This section searches 8 crystals that contain germanium for one with a band gap of 1.788 eV, to within 0.070 eV. Candidates are calculated one at a time with PBEsol in GPAW 26.7.0.

Earlier calculations provide the formation energy of each candidate, and the table below summarises them.

\begin{tabular}{lr}
\hline
candidate & formation energy (eV/atom) \\
\hline
CrMoGe2S2 (P2/m) & -0.1679 \\
W2MoSiGe5 (C2) & -0.0965 \\
CaGe2 (I4/mmm) & -0.3549 \\
SiGe2SnO8 (C2/m) & -1.9571 \\
Ge3Sn3N8 (R3) & 0.1120 \\
MgZn2CdGe2O8 (Imm2) & -1.7183 \\
BaPtGe (P2\_13) & -0.8920 \\
HfSiGeSnO8 (Pm) & -2.3415 \\
\hline
\end{tabular}

For crystals that contain germanium, it is known from earlier results that the formation energy and the band gap mostly move in opposite directions: those with a higher formation energy tend to have a smaller band gap. This served as a guide in choosing.

As a starting point, Ge3Sn3N8 is calculated, giving a band gap of 0.699 eV. The value falls short of the target, and the search therefore moves to a lower formation energy. For BaPtGe, with a formation energy of -0.8920 eV/atom, the result is 0.000 eV. The calculation for BaPtGe departs from the expected trend and moves away from the target. This indicates that other factors besides the formation energy play a part. The search continues with the remaining candidates. Since the result lies below the target, the next candidate should have a lower formation energy. This is HfSiGeSnO8, with -2.3415 eV/atom, and its calculation gives 1.932 eV. By a linear estimate from the last two runs, the target lies at a formation energy of about -2.2335 eV/atom. The calculation for the nearest remaining candidate, SiGe2SnO8 with -1.9571 eV/atom, gives 1.828 eV. This crystal is therefore the one that was sought, found after four runs.